### Finding a crystal with a set volume per atom among crystals of space group R3

We search 16 crystals of space group R3 for a volume per atom of 13.73 Å³ within 0.60 Å³, calculating each candidate separately with MACE-MPA-0 in MACE.

The table below lists the mean atomic mass of each candidate, which is already known.

| candidate | mean atomic mass (u) |
|---|---|
| Li2ZrMoO6 | 30 |
| Ta2PbO6 | 74 |
| MgCdSn2O6 | 47 |
| ScAlGaBiO6 | 45 |
| Mg6TeSeS4 | 40 |
| FeNi2PO6 | 30 |
| TiCr3Si4 | 40 |
| ZnCd5Se4S2 | 84 |
| Ti2MnCdO6 | 36 |
| Mg2ZrGeO6 | 31 |
| ScIn3O6 | 49 |
| LuGa2InO6 | 53 |
| Pd4Te5S3 | 97 |
| Lu4Al3GaO12 | 52 |
| Na2NbSbO6 | 36 |
| VCr2AlO6 | 28 |

Among crystals of space group R3, a higher mean atomic mass mostly goes with a larger volume per atom, according to earlier results. The search uses this to pick candidates.

The first candidate is LuGa2InO6, with a volume per atom of 11.66 Å³. Since the value is too low, we move to a higher mean atomic mass and calculate Ta2PbO6 (74 u), which yields 14.04 Å³. The answer is Ta2PbO6, which gives 14.04 Å³ and so meets the target.